## Selecting a crystal by work function from a set of films that contain germanium

The task is to pick from 16 films that contain germanium the one whose work function comes within 0.06 eV of 4.42 eV. Calculations with PBEsol in GPAW 26.7.0 are run for one candidate at a time. The mean nearest-neighbour distance of every candidate is already known from earlier calculations, and the values are collected in the following table.

```
candidate         crystal structure                    film  mean nearest-neighbour distance (Å)
ScAgGe(10-10)                 P-62m                   7.9 Å                                2.657
Ti2Si3Ge(100)                    C2                   4.2 Å                                2.468
HfVGe(001)                        –  7 Å, Ge at the surface                                2.644
FeGe2(101)                   I4/mcm                   3.7 Å                                2.396
Si2GeC(11-20)                   R3m                   6.7 Å                                2.006
ScTaGe4(110)                   F222                   6.6 Å                                2.556
HfTiSi3Ge(100)                   C2                   8.6 Å                                2.539
PtGe2(010)                     Pnnm                   9.3 Å                                2.476
Ba6SiGe3Pb2(010)                  –  8 Å, Pb at the surface                                3.002
VWGe4(110)                     C2/m                  12.2 Å                                2.615
CeCu2Ge2(100)                I4/mmm                   6.2 Å                                2.532
ZnNiGeSn(10-10)                   –  7 Å, Ge at the surface                                2.447
TiSiGe(001)                    P2/c                   6.5 Å                                2.543
SiGe2C(100)                  Pmn2_1                   7.7 Å                                2.064
Ta2NbSi2Ge4(001)               C222                  20.0 Å                                2.611
LiTlGe(10-10)                P6_3mc                  11.7 Å                                2.726
```

For films that contain germanium, earlier results indicate that mean nearest-neighbour distance and work function mostly run against each other. A larger mean nearest-neighbour distance tends to mean a smaller value of work function, and we let this steer the search.

For PtGe2(010), our first candidate, the result is 4.71 eV. The value lies above the target, so the next candidate should have a larger mean nearest-neighbour distance. We take Ta2NbSi2Ge4(001), with 2.611 Å, and obtain 4.40 eV. The result meets the condition, so this is the crystal sought, found after two runs.